At which share of C replaced by B does the mean nearest-neighbour distance of NbV2C3 (P-3m1) reach 2.1654 Å, within 0.0050 Å? We answer this with PBE calculations in VASP 6.6.1. Calculations can be done at 0, 33.3, 66.7 and 100 % only.

First run: 66.7 %, giving 2.1559 Å.

This lies below the target. A second setting, 0 %, is tried to find the direction. The result is 2.1235 Å.

A linear estimate from the last two runs puts the target near 86 %. We run at 100 %, the closest setting, and get 2.1811 Å.

No available setting meets the target. The results for the neighbouring settings 66.7 % and 100 % bracket 2.1654 Å, but both lie outside the tolerance. 66.7 % comes closest, at 2.1559 Å. Between the two, a straight line gives about 79 %.